The task is to find which of 11 crystals of two elements has a Fermi velocity of 1.271 ×10⁵ m/s, within 0.300 ×10⁵ m/s. The Fermi velocity is calculated for one candidate at a time with r2SCAN+D3(BJ) in VASP. Geometry relaxation had been carried out with PBE+D3(BJ) and was not repeated here.

The table below gives the mean atomic mass for each candidate.

```
candidate           mean atomic mass (u)
CuCl2 (CdI2 type)                  44.82
Sr2N (R-3m)                        63.08
BiSe (rock salt)                  143.98
InS (P6_3/mmc)                     73.44
Zn2N (R-3m)                        48.26
BiI (P6_3/mmc)                    167.94
InS (rock salt)                    73.44
BiSe (zinc blende)                143.98
BiSe (NiAs type)                  143.98
CuCl2 (fluorite)                   44.82
GaTe (rock salt)                   98.66
```

For crystals of two elements, earlier results indicate that a higher mean atomic mass mostly goes with a higher Fermi velocity. The next candidate is chosen on this basis.

First run: InS (rock salt), with a Fermi velocity of 7.991 ×10⁵ m/s. Above target. Next is CuCl2 (CdI2 type), with a lower mean atomic mass (44.82 u). Result: 1.268 ×10⁵ m/s. The crystal therefore matches the target, and no further candidates are needed.